The goal is the biaxial strain in the (0001) plane at which KSbN2O8 (R-3) has a mean nearest-neighbour distance of 1.552 Å, to within 0.001 Å. Each run uses PET-OMat-S in UPET 0.3.1. The choice of setting is limited to -3, -1.5, 0, +1.5 and +3 %.

A first calculation at 0 % gives 1.557 Å. Current value: too high. Because stretching a crystal usually moves its atoms apart, we move to -1.5 %. Result: 1.552 Å. The target is 1.552 Å, and this result lies within the tolerance. We stop here.